Search among crystals of two elements for a target density

The target is a density of 3.2 g/cm³, within 0.3 g/cm³. The candidates are 16 crystals of two elements. Each run uses PBE in the unnamed code on one candidate.

The following table gives the mean atomic mass of each candidate, known beforehand.

| candidate | structure | mean atomic mass (u) |
|---|---|---|
| SnP4 | Pm-3m | 49 |
| ScF5 | P6/mmm | 23 |
| MoPb3 | Cu3Au type | 179 |
| Mo3Te | Cu3Au type | 104 |
| Li3Sb | P6/mmm | 36 |
| AlH | R-3m | 14 |
| Ti8H | Fm-3m | 43 |
| ZrS2 | P6/mmm | 52 |
| Ti2C5 | I4/mmm | 22 |
| KCd2 | I4/mmm | 88 |
| Ti3Ge2 | Pm-3m | 58 |
| Bi2Te5 | P-62m | 151 |
| CaB2 | P6/mmm | 21 |
| Ga2O | P6/mmm | 52 |
| AlN | zinc blende | 20 |
| BiH | Pmma | 105 |

For crystals of two elements, earlier results link mean atomic mass and density. A higher value of one mostly comes with a higher value of the other. The choice of candidates follows this. ZrS2 is calculated first. It gives 3.7 g/cm³. This is above the target. The next crystal is SnP4, whose mean atomic mass of 49 u is lower. It gives 3.3 g/cm³. This is within the tolerance. This crystal is the one sought.